The task is to find which of 13 crystals that contain magnesium has a band gap of 0.94 eV, within 0.20 eV. For this, the band gap of one candidate after another is calculated with MS2, using GPAW. The crystal structures used here had been relaxed beforehand with a different method, r2SCAN.

The table below gives the known mean atomic mass of all candidates.

| candidate | structure | mean atomic mass (u) |
|---|---|---|
| Mg2TiGeO6 | Cc | 27 |
| Mg2SiGeO6 | Cc | 25 |
| MgSc2S4 | spinel | 35 |
| MgTiO3 | R-3 | 24 |
| MgGeO3 | R-3 | 29 |
| La2Mg3Cd5 | Amm2 | 91 |
| K3Mg2CdF9 | P-3m1 | 30 |
| MgIr2Si | Heusler | 109 |
| Mg4Se3S | P3m1 | 46 |
| Mg5Hg3SeS7 | P3m1 | 64 |
| MgCdW2O8 | P2 | 53 |
| MgCu2GeTe4 | I-42m | 92 |
| Mg4TeSeS2 | Cm | 46 |

Among crystals that contain magnesium, a higher mean atomic mass has mostly been found together with a smaller band gap in earlier results. The search is guided by this rule. First, La2Mg3Cd5 is calculated, and a value of 0.00 eV is found. The result lies below the target. For this reason Mg5Hg3SeS7 is taken next, as its mean atomic mass is lower (64 u). A value of 0.90 eV is obtained. Since the result is close enough to the target, 0.94 eV, this crystal is taken as the answer.